**Screening crystals of space group I4/mmm for a target Fermi velocity**

Candidates: 10 crystals of space group I4/mmm. Target Fermi velocity 2.76 ×10⁵ m/s ± 0.40 ×10⁵ m/s. One calculation per candidate, LAK, VASP 6.6.1. Crystal structures were relaxed with PBE before these calculations. Known mean atomic mass for all candidates:

| candidate | mean atomic mass (u) |
|---|---|
| CuSn2 | 100.32 |
| Pd2Pt | 135.97 |
| FeNi2 | 57.74 |
| Al2Ga | 41.23 |
| WAs2 | 111.23 |
| WN | 98.92 |
| WGe2 | 109.70 |
| Si2Sn | 58.29 |
| Al2In | 56.26 |
| In2Cu | 97.73 |

Previous results for crystals of space group I4/mmm: higher mean atomic mass, mostly lower Fermi velocity. Used to order the candidates.

First candidate: WAs2. Fermi velocity: 4.81 ×10⁵ m/s.

Above target. The next candidate, Pd2Pt, has a higher mean atomic mass of 135.97 u and returns 2.83 ×10⁵ m/s.

This crystal fits. No further candidates checked.